**Determination of the pressure that yields a prescribed lattice parameter b in CoPt3Si3Ge (Pm)**

At which pressure does the lattice parameter b of CoPt3Si3Ge (Pm) come to 3.5432 Å, within 0.0030 Å? This is determined below with MACE-MPA-0 in MACE. The settings considered here are restricted to 0, 2, 4 and 8 GPa.

A first calculation at 0 GPa gives 3.5525 Å. It is known that pressure usually shortens the lattice parameters. With the current value too high, the calculation was therefore repeated at 4 GPa, which yielded 3.5234 Å.

A linear estimate from the last two runs places the target near 1.3 GPa. The closest setting available is 2 GPa, and it yields 3.5375 Å. The results for 0 GPa and 2 GPa lie on either side of 3.5432 Å, and no other settings are available between them. Since both miss the tolerance, the search is concluded without success. The closer result, 3.5375 Å, belongs to 2 GPa, and a linear estimate places the target near 1.2 GPa.